Finding the share of La replaced by Sc that gives LaSiGe (I-4m2) its wanted density

For LaSiGe (I-4m2), we search for the share of La replaced by Sc that brings the density to 4.3 g/cm³, within 0.1 g/cm³. Each run uses PBE in SIESTA 5.4.2. Only the settings 0, 25, 50, 75 and 100 % are available for a run, and the search stays within them.

The search begins at 0 %, which gives 5.7 g/cm³. The search starts at the end of the available range, but the value there is too high. As a result, every remaining candidate lies on one side, and 25 % comes next. It yields 5.4 g/cm³. We continue in the same direction to 50 %, since the last step did not go far enough. The result is 5.0 g/cm³. A linear estimate from the last two runs puts the target near 94 %. We run the nearest available setting, 100 %, and obtain 4.2 g/cm³. The result falls within the tolerance, which completes the search.

The table below lists every run described above, in the order in which we make them.

| share replaced (%) | density (g/cm³) |
|---|---|
| 0 | 5.7 |
| 25 | 5.4 |
| 50 | 5.0 |
| 100 | 4.2 |